Finding the biaxial strain in the (110) plane that gives K3Ta2NbO9 (P4/mmm) the wanted volume per atom

Goal: find the biaxial strain in the (110) plane at which the volume per atom of K3Ta2NbO9 (P4/mmm) is 13.009 Å³, give or take 0.030 Å³. The calculations are done with MACE-MPA-0 in MACE. Runs can only be done at the following settings: -1, 0, +1 and +2 %.

Starting at 0 %, we get 13.177 Å³. We know that stretching a crystal usually gives it more volume. With the current value too high, that points toward -1 %, which comes out at 13.000 Å³. This falls inside the tolerance, so the search is finished.